The question is which of 14 crystals of space group Pnma reaches a band gap of 1.3 eV within 0.1 eV. Calculations with rVV10 in the unnamed code address one candidate at a time. The mean atomic mass of each candidate is already known:

| candidate | mean atomic mass (u) |
|---|---|
| TeH4CN2 | 21 |
| H9C14I | 13 |
| MoTeSe | 101 |
| CS2 | 25 |
| SnTe | 123 |
| As2Se3 | 77 |
| Sb2S3 | 68 |
| BiTeBr | 139 |
| MoO3 | 36 |
| Sb2Se3 | 96 |
| CO2 | 15 |
| BiSeBr | 123 |
| WS2 | 83 |
| BiSBr | 107 |

For crystals of space group Pnma, earlier results indicate that band gaps mostly fall as mean atomic masses rise. Candidates are chosen accordingly. First candidate: CO2. Its band gap is 6.3 eV. A candidate with a higher mean atomic mass should bring the value down. The next one is BiTeBr, whose mean atomic mass is 139 u, and it gives 1.1 eV. Below target. SnTe, whose mean atomic mass is lower at 123 u, gives 0.3 eV. The result for SnTe moved away from the target, against the rule of thumb. Mean atomic mass is not all that counts. The search continues. Since the result is below the target, the next candidate was Sb2Se3, with a lower mean atomic mass of 96 u. This gave 0.7 eV. A straight line through the last two results puts the target at a mean atomic mass of about 55 u. Nearest among those left: Sb2S3 (68 u), giving 1.2 eV. With a target of 1.3 eV, this crystal meets the criterion, and no further crystals are needed.